This brief seeks the biaxial strain in the plane normal to [001] that brings the energy above the undeformed crystal of ScAl3 (Cu3Au type) to 13 meV/atom within 1 meV/atom, using PBEsol in the unnamed plane-wave code. The available settings are limited to +0.6, +1.2, +1.8, +2.4 and +3 %.

First run: 18 meV/atom at +3 %.

Because the energy rises as the crystal is deformed further, a value that is too high points towards +1.8 %. That setting yields 7 meV/atom.

The target lies between the results at +1.8 % and +3 %, so the next run is at +2.4 %, between them. It gives 12 meV/atom.

That meets the target of 13 meV/atom within the tolerance, and the search stops after three runs.